### Matching a target electron affinity among films with (11-20) faces

Target: an electron affinity of 3.49 eV, within 0.08 eV. Candidates: 12 films with (11-20) faces. Method: HSE06@PBE in GPAW, one calculation per candidate. The structures used here had been relaxed beforehand with a different method, PBEsol. From previous calculations, the band gap of every candidate is known. The table lists them.

```
candidate           crystal structure                   film  band gap (eV)
BaCa2S3(11-20)                  P-3m1                  4.1 Å          3.735
Na2Li2TeSe(11-20)                 R3m                  7.1 Å          2.951
MgCd2O3(11-20)                   P3m1                  3.4 Å          3.127
GeSnTeSe(11-20)                   R3m                  8.4 Å          0.965
ZnCdSe2(11-20)                    R3m                 10.3 Å          2.339
AlIn2As3(11-20)                  P3m1                  8.4 Å          1.735
AgHF2(11-20)                     R-3m                  5.5 Å          4.046
Ge2TeS(11-20)                     R3m                  8.0 Å          1.200
MgSe(11-20)                  wurtzite                 10.5 Å          3.737
Cd2TeSe(11-20)                    R3m                  8.9 Å          2.066
Al4Ga2Sb3P3(11-20)                  –  9 Å, P at the surface          1.212
Al2SbP(11-20)                    P3m1                  6.1 Å          1.073
```

Previous results for films with (11-20) faces point to a simple pattern. Where the band gap is larger, the electron affinity is mostly smaller, and the search follows that.

1. The first candidate is Al4Ga2Sb3P3(11-20), with an electron affinity of 4.13 eV.
2. The result is above the target. Moving to a larger band gap, we try ZnCdSe2(11-20) (2.339 eV), which gives 3.91 eV.
3. That is too high, so a crystal with a larger band gap is next: MgCd2O3(11-20), whose band gap is 3.127 eV. It gives 3.70 eV.
4. Using a linear estimate, a band gap of about 3.915 eV should hit the target. The best match left is AgHF2(11-20), with 4.046 eV, and its result is 3.47 eV.

This is the crystal we were looking for, found after four runs.